## Selecting from crystals that contain gallium by effective hole mass

Using AM05 in SIESTA, we calculate the effective hole mass of 9 crystals that contain gallium one at a time until we find one that reaches 0.508 mₑ within 0.020 mₑ. Earlier calculations provide the minimum direct gap for each of the candidates, and we collect these values in the table that follows.

\begin{tabular}{lrr}
\hline
candidate & structure & minimum direct gap (eV) \\
\hline
AlGa2N3 & Cm & 2.59 \\
Ga3In5S8 & C2 & 0.98 \\
ScGaCu2O4 & P-3m1 & 1.49 \\
Na2AlGaS4 & I-4 & 3.17 \\
AlGaIn2N4 & I-4 & 1.07 \\
AlGa2P3 & Cm & 1.51 \\
Ga2BN3 & R3 & 2.61 \\
Ga5AsP4 & R3m & 1.32 \\
Ga3AlN4 & P3m1 & 2.34 \\
\hline
\end{tabular}

Our choice is guided by earlier results for crystals that contain gallium, in which a larger minimum direct gap mostly went along with a larger effective hole mass. Our first choice is Ga3In5S8, for which we obtain 0.377 mₑ. To raise the result, a candidate with a larger minimum direct gap is selected: Ga5AsP4 (1.32 eV), giving 0.192 mₑ. Contrary to the rule of thumb, Ga5AsP4 took us further from the target, which shows that the minimum direct gap does not decide everything. The search goes on. Since the value is too low, the search turns to a larger minimum direct gap, choosing Ga3AlN4 (2.34 eV). It gives 0.524 mₑ. This crystal thus meets the target of 0.508 mₑ within the tolerance, and the search is complete after three runs.